The lattice parameter c of AlGa2In2Sb5 (Cm) as a function of share of Sb replaced by As

The question here concerns AlGa2In2Sb5 (Cm): for what share of Sb replaced by As is its lattice parameter c equal to 10.983 Å, within 0.040 Å? I address it with MACE-MPA-0, as implemented in MACE 0.3.16. Calculations are available only at the following settings: 0, 40, 60, 80 and 100 %.

The first run, at 80 %, gives 10.384 Å. This is too low. Since one run does not tell me in which direction to move, I made a second run at 40 %, which gives 10.738 Å. From the last two runs, a linear estimate puts the target at roughly 12 %. At 0 %, the nearest available setting, the result is 11.005 Å. With this result inside the tolerance, no further runs are needed. The search took three runs.